Screening crystals that contain gallium for a target formation energy

The task is to find, among 11 crystals that contain gallium, a crystal whose formation energy is -0.615 eV/atom to within 0.100 eV/atom. The formation energy is computed with PBEsol in CP2K, one crystal after another. Earlier calculations give the mean nearest-neighbour distance of each candidate, as listed in the table below.

| candidate | mean nearest-neighbour distance (Å) |
|---|---|
| Ga2In3Sb5 (C2) | 2.7292 |
| Sc2AlGaS6 (R3) | 2.4095 |
| GaInO3 (I4/mcm) | 2.0006 |
| Al3GaSb2AsP (Pm) | 2.4849 |
| LuGaO3 (Pnma) | 2.0242 |
| AlGaIn2As4 (P3m1) | 2.5399 |
| NbGaO4 (P2/c) | 1.9286 |
| YGaO3 (R-3c) | 2.0214 |
| Al10GaInAs12 (Amm2) | 2.4785 |
| Y3Sc2GaN6 (Cm) | 2.2322 |
| Ga2Pt (antifluorite) | 2.5687 |

For crystals that contain gallium, earlier results suggest a simple rule: a larger mean nearest-neighbour distance usually means a higher formation energy. We let this rule steer the search. We start with LuGaO3 and obtain -2.761 eV/atom. As the value falls short of the target, the next candidate is chosen with a larger mean nearest-neighbour distance. This is Ga2Pt (2.5687 Å), which yields -0.565 eV/atom. That makes it the crystal we set out to find.